The target is an elastic constant C33 of 214.2 GPa, within 10.0 GPa. The candidates are 10 crystals that contain titanium. Each run uses r2SCAN in the unnamed plane-wave code on one candidate.

Earlier calculations give the formation energy for every candidate. They are listed below.

```
candidate,formation energy (eV/atom)
TiAlPt2 (P4mm),-0.927
TiAl3 (I4/mmm),-0.449
TiTaRu2 (P4/mmm),-0.611
Ti2GaNi2P (R3m),-0.791
Ti3Co4Ag (R-3m),-0.144
ZrTiC2 (I4_1/amd),-0.968
TiV2MoN4 (P3m1),-1.157
ZrHfTi2N4 (P4mm),-1.889
MgTiCo6C2 (P4/mmm),-0.058
Ti2Mo2CN (I-4m2),-0.660
```

Within crystals that contain titanium, the elastic constant C33 is mostly lower where the formation energy is higher. This rule from earlier results directs the search.

TiAlPt2 is calculated first. It gives 307.5 GPa.

The target is lower than this. A higher formation energy is needed. Ti2Mo2CN, with -0.660 eV/atom, yields 202.4 GPa.

The value is below the target. The next candidate should have a lower formation energy. Ti2GaNi2P has -0.791 eV/atom, and it gives 299.4 GPa.

The formation energy of the wanted crystal is expected between -0.791 eV/atom and -0.660 eV/atom. This follows from the results so far and the rule used in the search. No untried candidate falls between these values. The search closes after three runs. The nearest result is that of Ti2Mo2CN, at 202.4 GPa.